## Target in-plane stress of SnSe (rock salt) by varying the biaxial strain in the (110) plane

We searched for the biaxial strain in the (110) plane that brings the in-plane stress of SnSe (rock salt) to −1.03 GPa within 0.20 GPa, using PET-OMat-S in UPET. Runs are available only at -2.4, -1.2, +1.2 and +2.4 %.

First result: −2.08 GPa, at −2.4 %. Because more stretching needs more tensile stress, a result that is too low points to +1.2 %. That run gives 0.95 GPa.

A straight line through the last two runs reaches the target near −1.2 %. The nearest available setting, −1.2 %, gives −0.99 GPa. This lies close enough to the target of −1.03 GPa, and the search is complete after three runs.

All runs, in the order made:

| strain (%) | in-plane stress (GPa) |
|---|---|
| −2.4 | −2.08 |
| 1.2 | 0.95 |
| −1.2 | −0.99 |